Using r2SCAN in VASP 6.6.1, we search for the biaxial strain in the (001) plane at which CrPO4 (Cmcm) has a strain normal to the plane of −1.079 %, to within 0.200 %. Calculations are available only at -3, -1.5, +1.5 and +3 %.

We begin at −1.5 %, which gives 1.292 %.

The value so far is too high. Since a crystal that is stretched in a plane usually gets thinner across it, the next run used +1.5 %, which gave −1.196 %.

The result meets the target of −1.079 % within the tolerance, ending the search after two runs.

By interpolating between the runs, we estimate that exactly −1.079 % corresponds to about +1.36 %.